# Screening crystals of the CsCl type by maximum zone-centre phonon frequency without LO shift

The aim is to identify, among 10 crystals of the CsCl type, a crystal with a maximum zone-centre phonon frequency without LO shift of 241.67 cm⁻¹ within 6.00 cm⁻¹, calculating the maximum zone-centre phonon frequency without LO shift of one candidate after another with PBEsol in CP2K. Earlier calculations have already provided the bulk modulus of every candidate, summarised in the table that follows.

| candidate | bulk modulus (GPa) |
|---|---|
| MnAu | 133.69 |
| NbMo | 233.80 |
| ZnAu | 146.97 |
| ZnCu | 137.81 |
| ZnAg | 116.52 |
| AlPd | 168.68 |
| ScAg | 91.76 |
| ScAu | 120.36 |
| AlNi | 170.50 |
| AlRu | 214.55 |

The choice is guided by earlier results for crystals of the CsCl type, in which the bulk modulus and the maximum zone-centre phonon frequency without LO shift mostly rise together.

The calculation for ZnAu, the first candidate, yields a maximum zone-centre phonon frequency without LO shift of 146.37 cm⁻¹. As the result is too low, the search moves to a higher bulk modulus and takes AlRu (214.55 GPa), which comes out at 321.46 cm⁻¹. A linear estimate through the previous two points places the target at a bulk modulus near 183.75 GPa. Of the untried candidates, AlNi with 170.50 GPa lies closest and comes out at 298.60 cm⁻¹. As the result is too high, the search moves to a lower bulk modulus and takes AlPd (168.68 GPa), which comes out at 239.41 cm⁻¹. With this the result falls inside the tolerance, which identifies the crystal that was looked for.